Sought here is the biaxial strain in the (001) plane at which AlGaAsP (Pmm2) attains a density of 4.08 g/cm³, within 0.01 g/cm³, as calculated with LDA in SIESTA. Only the following settings are available for the runs: -3, -2, -1 and 0 %.

The search begins at 0 %, which gives 3.95 g/cm³. So far the value is too low. Since stretching a crystal usually lowers its density, the next setting lies on the side that corrects this, and −1 % gives 3.99 g/cm³.

A straight line through the last two runs reaches the target at about −3.2 %. The nearest available setting is −3 %, which gives 4.08 g/cm³. Since the result falls within the tolerance of the target, the search ends.